# The band gap of crystals that contain cadmium and the search for a target value

Sought: a crystal among 10 crystals that contain cadmium with a band gap of 1.543 eV, to within 0.060 eV. Calculations use LDA in FLEUR, one candidate after another. The calculations start from structures already relaxed with PBE.

The mean atomic mass of each candidate is already known:

| candidate | structure | mean atomic mass (u) |
|---|---|---|
| CdPbTeSe | P3m1 | 132 |
| MnCdO2 | P4/mmm | 50 |
| Cd2CuAuPb2 | F222 | 150 |
| ZnCd2TeSe2 | P3m1 | 96 |
| CdSe | NiAs type | 96 |
| MgZn2CdTe4 | P3m1 | 97 |
| CdHgTeSe | P3m1 | 130 |
| CaCdF4 | Pmmn | 38 |
| CdNiO2 | R-3m | 51 |
| CaZnCd2O4 | P-42m | 49 |

For crystals that contain cadmium, earlier results show that the band gap is mostly smaller when the mean atomic mass is higher, so the next candidate is chosen with that in mind.

The first candidate is MnCdO2, and its band gap comes out as 0.000 eV. Since the value is too low, CaCdF4 follows, with its lower mean atomic mass of 38 u. The result is 3.860 eV. By a straight line through the last two results, the target lies at a mean atomic mass of roughly 45 u. Next is CaZnCd2O4 (49 u), with a result of 0.777 eV. The results and the rule behind the search point to a mean atomic mass between 38 u and 49 u, and none of the untried candidates lies within that range. Of the crystals computed in three runs, CaZnCd2O4 came closest, at 0.777 eV.